For LiBO2 (P2_1/c), what biaxial strain in the (001) plane gives a minimum direct gap of 7.34 eV within 0.01 eV? Calculations with HSE06@PBE, done in GPAW, will tell us. The structures themselves come from an earlier relaxation with r2SCAN, not from the method used for the properties. The calculations can only be run at the following settings: -1.5, -1, -0.5 and 0 %.

At -1 %, the starting point, the calculation yields 7.43 eV. This is too high, and a single run does not tell us which way to go. So we make a second run, at -1.5 %, which gives 7.34 eV. This meets the target within the tolerance, and the search stops here. All together, two runs were made.